# Finding a crystal of a chosen maximum zone-centre phonon frequency without LO shift among crystals that contain strontium

The 9 candidates are crystals that contain strontium, and the aim is a maximum zone-centre phonon frequency without LO shift of 231.21 cm⁻¹ within 30.00 cm⁻¹. Calculations use PBE+D3(BJ) in Quantum ESPRESSO, one candidate per run. Earlier calculations give the following values of volume per atom for the candidates.

| candidate | structure | volume per atom (Å³) |
|---|---|---|
| SrHBr | P4/nmm | 21.1 |
| Na4SrSe2F2 | P4/mmm | 26.9 |
| Na4SrTe2F2 | P4/mmm | 29.7 |
| SrPbAsBr | Pmm2 | 42.1 |
| SrHCl | P4/nmm | 19.0 |
| SrHI | P4/nmm | 24.9 |
| SrO2 | I4/mmm | 14.0 |
| Na4SrS2F2 | P4/mmm | 25.5 |
| SrBiS2F | P4/nmm | 22.5 |

Previous results for crystals that contain strontium indicate that a larger volume per atom mostly comes with a lower maximum zone-centre phonon frequency without LO shift. Candidates were chosen with this in mind.

The search starts with SrHBr, for which a maximum zone-centre phonon frequency without LO shift of 920.29 cm⁻¹ is obtained. Too high. Next comes Na4SrTe2F2, whose volume per atom is larger (29.7 Å³). Result: 249.11 cm⁻¹. With this, a crystal matching the target of 231.21 cm⁻¹ is identified. The search ends here.